The biaxial strain in the (001) plane at which GaN (zinc blende) attains a mean nearest-neighbour distance of 1.979 Å, within 0.001 Å, is sought through calculations with PBE in Quantum ESPRESSO. The computed data cover only the settings -0.75, 0, +0.75 and +1.5 %.

The first run, at 0 %, gives 1.970 Å. With the current value too low, the search moves to +1.5 %, because stretching a crystal usually moves its atoms apart. This setting gives 1.979 Å. The result matches the target of 1.979 Å within the tolerance, so the search ends after two runs.